The search covers 11 point defects in crystals that contain platinum and looks for a substitution energy of 1.064 eV, allowing 0.090 eV. Candidates are calculated singly with LDA, using VASP. The table below lists the distance to the site's neighbours of each candidate, as known from earlier calculations.

| candidate | crystal structure | defect | mean distance to neighbours (Å) |
|---|---|---|---|
| HfTaPtSe6 | – | As-doped, sheet, cell of 27 atoms | 2.6141 |
| NiPtSi2 | Pmn2_1 | Zn-doped, cell of 32 atoms | 2.6366 |
| PdPtSi2 | Pmn2_1 | Ge-doped, cell of 32 atoms | 2.6254 |
| PtSn2 | fluorite | Au-doped, cell of 24 atoms | 2.8381 |
| Al4CuPt | I422 | Sn-doped, cell of 24 atoms | 3.0238 |
| InPt5Si | P4/mmm | Sb-doped, cell of 28 atoms | 2.5719 |
| Mg2PtO4 | Imma | Ag-doped, cell of 28 atoms | 2.1274 |
| K2PtS2 | Immm | Fe-doped, cell of 35 atoms | 2.2265 |
| K2PtBr6 | Fm-3m | Se-doped, cell of 36 atoms | 2.4325 |
| Mg2PtSi | P6_3/mmc | Cu-doped, cell of 32 atoms | 2.4078 |
| HfPtSn2S8 | P3m1 | Se-doped, cell of 36 atoms | 2.6590 |

Since, among point defects in crystals that contain platinum, the substitution energy has mostly been lower where the distance to the site's neighbours is larger, the workflow takes this into account when choosing the next candidate. Starting the search, Sn-doped Al4CuPt is calculated first and gives 0.520 eV. With the last result too low, Au-doped PtSn2 is chosen next for its smaller distance to the site's neighbours of 2.8381 Å. Its calculation gives 1.118 eV. The result matches the target of 1.064 eV within the tolerance, so the search stops with this crystal.